**Crystals that contain gallium with a specified bulk modulus**

Which of the 12 crystals that contain gallium has a bulk modulus of 69.8 GPa, to within 4.0 GPa? Calculations with MACE-MPA-0 in MACE answer this, taking one candidate at a time. Earlier calculations give the following values of formation energy for the candidates.

```
candidate	formation energy (eV/atom)
GaCuS2 (P3m1)	-0.5080
Ga7SbAs8 (Pm)	-0.2566
AlGa3In2As5P (Cm)	-0.3261
GaInCdTe4 (P222)	-0.4074
Ga4B2SbAsP4 (C222)	-0.0946
Al3Ga2Sb4As (Imm2)	-0.2026
AlGaBN3 (C222_1)	-0.8816
Ga2CuAgO4 (P-6m2)	-1.4212
Zn2GaAgS4 (Aem2)	-0.6426
Na2Ga2Si3GeO12 (P1)	-2.4307
Sc2Zn2AlGaO8 (Pm)	-2.6783
ScZr3GaIn (P3m1)	-0.3294
```

The choice is guided by earlier results for crystals that contain gallium, in which a higher formation energy was mostly accompanied by a lower bulk modulus. Calculation begins with Ga7SbAs8, which gives 51.4 GPa. Too low. Next: GaCuS2, with a lower formation energy (-0.5080 eV/atom). Result: 67.1 GPa. The tolerance is met, and this crystal is the one looked for. The search took two runs.